## Searching crystals of space group Pm for a chosen volume per atom

There are 10 crystals of space group Pm to choose from, and the one wanted has a volume per atom of 21.748 Å³, to within 0.600 Å³. Its volume per atom is found by calculations with PET-OMAD-S in UPET, done for one candidate after another. The following table gives the mean atomic mass of all candidates, which is known beforehand.

| candidate | mean atomic mass (u) |
|---|---|
| GaIn3As3N | 82 |
| Hf3TiAlSi3 | 87 |
| Zn2Hg2Te3S | 118 |
| ZrSi2GeO8 | 29 |
| Al3GaSb4 | 80 |
| Ta3VO10 | 54 |
| Pd4SiGe3 | 84 |
| AlGa4In3P8 | 56 |
| ZrSi5Ge3C3 | 40 |
| AlGaIn5BP8 | 58 |

The choice of candidates was guided by a trend seen in earlier results for crystals of space group Pm: those with a higher mean atomic mass mostly have a larger volume per atom.

1. ZrSi5Ge3C3 is calculated first, with a result of 15.316 Å³.
2. This is too low, so the next candidate has a higher mean atomic mass: AlGaIn5BP8, with 58 u. It gives 22.075 Å³.

This result is close enough to the target of 21.748 Å³, so the search ends with this crystal after two runs.